**Ba3CdF8 (Pm): finding the strain along [100] under uniaxial stress that gives a target minimum direct gap**

To find the strain along [100] under uniaxial stress at which Ba3CdF8 (Pm) has a minimum direct gap of 4.73 eV, within 0.01 eV, a series of PBEsol calculations was run in GPAW 26.7.0. Runs can be performed at -1.2, 0, +1.2 and +2.4 %, and at no settings in between.

The search begins at 0 %, with a result of 4.77 eV. The value is above the target. Since one run alone does not indicate the direction, a second calculation follows at +2.4 %, yielding 4.70 eV. From the last two runs, a linear estimate puts the target at about +1.4 %. The closest setting available is +1.2 %, and there the result is 4.73 eV. The value is close enough to the target, and the search ends after three runs.